Band gap of LiBr (wurtzite) as a function of pressure, and where it meets the target

We want to know at which pressure the band gap of LiBr (wurtzite) comes to 4.965 eV, give or take 0.020 eV. The calculations were done with PBEsol in Quantum ESPRESSO. I should say that runs are possible at 0, 1.5, 3 and 4.5 GPa and at nothing in between.

The first setting tried was 0 GPa, and it gave 4.829 eV.

The first run was at one end of the available settings, and its result came out too low. That leaves only the settings on one side, so the next run used 3 GPa, which gives 5.094 eV.

A straight line through the last two runs reaches the target at about 1.5 GPa. The nearest setting available is 1.5 GPa, which gave 4.976 eV.

That meets the target within the tolerance, so there was no need to go further. In all, the search used three runs.